The search here runs through 12 crystals of four elements, looking for a band gap of 4.51 eV within 0.20 eV. Each candidate is calculated in turn with HSE06@PBE, using GPAW. The structures themselves come from an earlier relaxation with PBE.

Already on hand for all candidates is the mean atomic mass, given below.

```
candidate    structure  mean atomic mass (u)
BaAg2SnSe4        I222                    98
Ba2ZrHfO6        Fm-3m                    64
Hf2Ge3SnN8          Pm                    58
MgCd7Te5Se3         Cm                   105
CaAs2H4O8          P-1                    21
LaGa2BiO6          R32                    58
NaLiICl            R3m                    48
Mg3CdGe4O8          Pm                    38
ZnGa4CdO8         C2/m                    42
Cd3Br2Cl2F2       Fmmm                    67
BaZrO2F2           R3m                    50
Y3Al2GaO9        P-3m1                    36
```

Among crystals of four elements, a higher mean atomic mass has mostly gone together with a smaller band gap in earlier results, and that pattern guides the search.

To begin, BaAg2SnSe4 is calculated. Its band gap is 0.92 eV.

To bring the value up, a crystal with a lower mean atomic mass is chosen: NaLiICl, at 48 u. It gives 4.18 eV.

By a linear estimate from the last two results, the target lies near a mean atomic mass of 43 u. The closest remaining candidate is ZnGa4CdO8, at 42 u, which yields 2.33 eV.

Against expectation, ZnGa4CdO8 lands further from the target. Clearly mean atomic mass alone does not decide the outcome, and the search continues. Since the value is below the target, CaAs2H4O8 follows, its mean atomic mass of 21 u being lower. It returns 5.68 eV.

The last two points suggest, along a straight line, a mean atomic mass near 28 u. Among those left, Y3Al2GaO9 is closest at 36 u, and its result is 4.63 eV.

This is the crystal the search was looking for, found after five runs.